Which of 10 crystals that contain magnesium has a transverse speed of sound of 5.022 km/s, within 0.100 km/s? I calculate the transverse speed of sound candidate by candidate with PET-OMAD-S in UPET. From earlier calculations I already have the volume per atom for every candidate:

| candidate | structure | volume per atom (Å³) |
|---|---|---|
| MgBeSe2 | P3m1 | 21.270 |
| MgZn2O3 | P3m1 | 11.842 |
| YMg2PC | P4mm | 17.784 |
| MgCdSe2 | R3m | 27.161 |
| CaMg2N2 | P-3m1 | 13.041 |
| MgZn3Si4N8 | P1 | 10.366 |
| CaMgTe2 | P3m1 | 38.064 |
| Mg4Te2SeS | P1 | 28.450 |
| Mg2Cd4Te3Se3 | P3m1 | 30.632 |
| LuMgAlC2 | P-4m2 | 14.761 |

Guide for the search: among crystals that contain magnesium, earlier results show that a larger volume per atom mostly comes with a lower transverse speed of sound.

For the first candidate, MgCdSe2, the result is 1.712 km/s. Since the result falls short of the target, I choose MgZn3Si4N8, with a smaller volume per atom of 10.366 Å³. It yields 5.013 km/s. This is the crystal sought. The search is complete.